I wanted to find the biaxial strain in the (0001) plane at which Al2O3 (R-3c) had a minimum optical phonon frequency of 302.7 cm⁻¹, to within 0.7 cm⁻¹, and ran PBEsol calculations in SIESTA 5.4.2 to find it. Runs were possible at -3, -2, -1 and 0 % and at no other settings.

I started at −1 %, which gave 298.5 cm⁻¹.
The value was below the target, but a single run gave no direction, so I tried −3 % as well. That gave 307.1 cm⁻¹.
From a linear estimate based on the last two runs, the target lay at about −2.0 %. I used −2 %, the nearest setting available, and got 302.9 cm⁻¹.
That was within the tolerance of the target, so the search stopped there.